## Target density of GaBP2 (P-4m2) and the corresponding biaxial strain in the (001) plane

A density of 3.772 g/cm³, within 0.008 g/cm³, was sought for GaBP2 (P-4m2) by varying the biaxial strain in the (001) plane. All runs were performed with PBE in Quantum ESPRESSO 7.5. Results can be obtained at -3, -2, -1 and 0 %, and at no other settings.

The first run, at 0 %, gave 3.722 g/cm³. The result up to this point was too low. This, together with the fact that stretching a crystal usually lowers its density, led to -2 % being calculated next, and 3.831 g/cm³ was obtained. According to a straight line through the two latest results, the target lies at about -0.9 %. At -1 %, the nearest possible setting, 3.776 g/cm³ was obtained. As this falls within the tolerance, no further settings were examined.